The aim was to find the pressure at which the lattice parameter c of ScP2S4I (P4/mmm) reached 9.625 Å, within 0.030 Å. This was determined by calculations with r2SCAN in VASP 6.6.1. Only the settings 0, 1.5, 3, 4.5 and 6 GPa were accessible to the calculations.

At 0 GPa, the initial calculation yielded 9.997 Å. The current value was too high, and because pressure usually shortens the lattice parameters, the search turned to the side this implied. At 3 GPa the result was 9.609 Å. This met the target of 9.625 Å within the tolerance, and no further runs were made. Interpolating between the runs, the setting for precisely 9.625 Å was estimated at about 2.88 GPa.